Screening crystals that contain niobium by density of states near the Fermi level

Using LDA in GPAW, we search 12 crystals that contain niobium for one with a density of states near the Fermi level of 0.571 states/eV per atom, allowing a deviation of 0.020 states/eV per atom. Candidates are calculated one at a time. The mean nearest-neighbour distance of each candidate is known from earlier calculations and is listed below.

| candidate | structure | mean nearest-neighbour distance (Å) |
|---|---|---|
| NbP | NiAs type | 2.51 |
| Hf2NbMoN4 | P3m1 | 2.21 |
| HfNbN2 | P4/mmm | 2.20 |
| NbSeS | P6_3mc | 2.48 |
| TiNbW2Si4 | Pmm2 | 2.55 |
| K2TaNbSe6 | P4/mmm | 2.70 |
| NbReTeS3 | P3m1 | 2.46 |
| NbV2N3 | P-6 | 1.93 |
| NbWS4 | P-6m2 | 2.41 |
| TaNbN2 | P3m1 | 1.95 |
| Nb3Ge | Pm-3n | 2.60 |
| HfTaNbC3 | P3m1 | 2.22 |

For crystals that contain niobium, a larger mean nearest-neighbour distance has mostly gone together with a higher density of states near the Fermi level in earlier results, and this helps us decide which candidate to try.

A first calculation for HfTaNbC3 gives 0.272 states/eV per atom.

Since the result is below the target, we look for a larger mean nearest-neighbour distance. NbReTeS3, at 2.46 Å, gives 0.581 states/eV per atom.

The search ends here, as this crystal matches what we were looking for.